Target: a mean nearest-neighbour distance of 2.5087 Å (tolerance 0.0010 Å) for Pd2Ge (P-62m), to be reached by adjusting the share of Ge replaced by Si. Method PET-OMat-S, code UPET 0.3.1. The available settings are 0, 33.3, 66.7 and 100 %, and runs at any other setting are not possible.

Run 1, at 33.3 %: 2.5122 Å. This is above the target. One run does not show which way to go, so a second run is made at 100 %. It gives 2.4777 Å. The results at 33.3 % and 100 % lie on either side of the target. A run at 66.7 % gives 2.5091 Å. This is within the tolerance, and the search ends after three runs.